Which strain along [001] under uniaxial stress gives YGaIn2N4 (Pm) a mean nearest-neighbour distance of 2.0750 Å, within 0.0004 Å? We address this with r2SCAN calculations in VASP. Calculations are available only at -2, -1, 0, +1 and +2 %.

At 0 %, the first calculation yields 2.0728 Å. The current result is too low. It is known that stretching a crystal usually moves its atoms apart. This points to +2 %, which yields 2.0771 Å. Fitting a straight line to the last two points gives roughly +1.0 %. The nearest setting we can use is +1 %. It returns 2.0748 Å. The target, 2.0750 Å, is thus met within the tolerance. In total the search took three runs.

A complete list of runs, in order of execution, follows.

| strain (%) | mean nearest-neighbour distance (Å) |
|---|---|
| 0 | 2.0728 |
| 2 | 2.0771 |
| 1 | 2.0748 |